Here the lattice parameter c of AlNiCu3 (Cm) should come out at 10.61 Å, within 0.06 Å. The unknown is the share of Cu replaced by Ag. We search for it with MACE-MPA-0 runs in MACE. Runs are only possible at 0, 33.3, 50, 83.3 and 100 %.

The first run is at 83.3 %. It gives 11.16 Å.

That is too high. A second point is needed to see the trend. At 100 % the value is 11.37 Å.

A linear estimate from the last two points puts the target near 40 %. We run at 33.3 %, the closest setting on offer, and get 10.72 Å.

The change was in the right direction but too small. At 0 %, further along, we get 10.44 Å.

Here no setting is good enough. The target, 10.61 Å, lies between the results for 0 % and 33.3 %, which are neighbours. Both are outside the tolerance. Of the two, 33.3 % comes closest with 10.72 Å. Interpolating linearly, the target would be reached at about 20 %.